Which pressure gives SrCu2O3 (Cmmm) a density of 5.956 g/cm³? A deviation of up to 0.010 g/cm³ is accepted. The density is calculated with LDA in SIESTA. The choice of setting is limited to 0, 1.5, 3 and 4.5 GPa.

The first setting tried is 0 GPa. It yields 5.793 g/cm³. Current value: too low. Because pressure raises the density, we move to 1.5 GPa. Result: 5.876 g/cm³. A straight line through the last two runs reaches the target near 2.9 GPa. The nearest available setting is 3 GPa, which gives 5.957 g/cm³. This is within the tolerance. The search ends.

Below is every run so far, listed in order of execution.

```
pressure (GPa),density (g/cm³)
0,5.793
1.5,5.876
3,5.957
```